Matching a wanted ionisation energy within sheets that contain zirconium

Which of 11 sheets that contain zirconium has an ionisation energy of 6.7 eV, within 0.1 eV? We answer this one candidate at a time. Each calculation uses r2SCAN in GPAW 26.7.0. All structures had been relaxed with PBE before this step.

Each candidate's band gap was calculated before. The values are listed here.

```
candidate       band gap (eV)
Zr2Hf2Se3S5              1.11
ZrHf2TeS5                0.36
ZrS2                     1.53
ZrSe2                    0.82
ZrHf2TeSe3S2             0.45
ZrHfSe2S2                0.86
Zr2Se3S                  0.91
Zr2TiSe2S4               0.68
ZrPtSe4                  0.41
ZrPtS4                   1.04
Zr2Hf2Te3Se3S2           0.30
```

Earlier results for sheets that contain zirconium show a pattern. Those with a larger band gap mostly have a higher ionisation energy. This guides the choice.

The first calculation is for ZrHf2TeS5. It yields 5.4 eV.

The value falls short of the target. We pick a larger band gap. ZrS2 has 1.53 eV and yields 6.8 eV.

This crystal is the one we were looking for. The search ends.